# A screen of films with (100) faces for a chosen work function

Among 12 films with (100) faces, we look for a work function of 3.82 eV within 0.06 eV. Candidates are run one after another with PBEsol in VASP 6.6.1.

The table below lists the mean nearest-neighbour distance for each candidate, as known from earlier calculations.

| candidate | crystal structure | film | mean nearest-neighbour distance (Å) |
|---|---|---|---|
| Co3CuPd2(100) | – | 8 Å, Cu at the surface | 2.41 |
| Co2NiSi6(100) | Immm | 5.6 Å | 2.29 |
| Cu3Se2(100) | P-42_1m | 12.5 Å | 2.35 |
| Ag2Pd(100) | C2/m | 16.9 Å | 2.76 |
| GdNiSi(100) | P4/nmm | 8.0 Å | 2.45 |
| Mo3Si3S2O10(100) | – | 10 Å, S at the surface | 1.86 |
| Nb3V(100) | Pmma | 6.4 Å | 2.58 |
| FeBiI(100) | Pmn2_1 | 5.6 Å | 2.52 |
| V3Co2RuSi3(100) | Imm2 | 3.9 Å | 2.18 |
| SrAl4(100) | – | 9 Å, Sr at the surface | 2.79 |
| NiCu(100) | C2/m | 9.9 Å | 2.41 |
| TaVN2(100) | Imm2 | 5.7 Å | 2.01 |

For films with (100) faces, earlier results mostly pair a larger mean nearest-neighbour distance with a smaller work function. Candidates are picked with this in mind. First up is Cu3Se2(100): 5.48 eV. With the result too high, we turn to Ag2Pd(100), which has a larger mean nearest-neighbour distance (2.76 Å). Result: 4.60 eV. Too high. Moving to a larger mean nearest-neighbour distance, we try SrAl4(100) (2.79 Å) and get 3.78 eV. That matches the target of 3.82 eV, and the search among crystals stops here.